I want to find the strain along [110] under uniaxial stress at which Sc2AlGaN4 (I-4) has a uniaxial stress of −2.09 GPa, within 0.40 GPa. For this, I run r2SCAN calculations in the unnamed code. The protocol allows runs at -3, -1.5, +1.5 and +3 % and at no other settings.

I start at +1.5 %. The result is 1.92 GPa.

The last run left the value too high. Given that more stretching needs more tensile stress, the next setting should be −1.5 %. With it I get −2.26 GPa.

The run at −1.5 %, with −2.26 GPa, meets the target of −2.09 GPa. The search is finished after two runs.